# Selecting among crystals that contain zirconium by density

This section searches 9 crystals that contain zirconium for a density of 3.612 g/cm³, with a tolerance of 0.200 g/cm³. The calculations use PET-OMat-S in UPET and proceed candidate by candidate. The mean atomic mass of every candidate is already known. The table lists it.

| candidate | structure | mean atomic mass (u) |
|---|---|---|
| Li2ZrNiS4 | P2/m | 37 |
| ZrTa2 | I4/mmm | 151 |
| ZrNb2MoN4 | P2/m | 54 |
| ZrGeN2 | P4/mmm | 48 |
| Zr2W3N5 | I4/mmm | 80 |
| SrZrPd2As2 | R3m | 90 |
| ZrHf2O6 | P-3m1 | 60 |
| LuZrHf2 | Pmm2 | 156 |
| ZrCuSiP | P4/nmm | 53 |

For crystals that contain zirconium, previous results link the two properties. A higher mean atomic mass usually comes with a higher density. This guides the choice.

Starting with ZrHf2O6, we obtain 9.154 g/cm³.

This is too high, so a crystal with a lower mean atomic mass comes next. It is Li2ZrNiS4, with a mean atomic mass of 37 u, and it gives 3.521 g/cm³.

The target is reached with Li2ZrNiS4, which gives 3.521 g/cm³.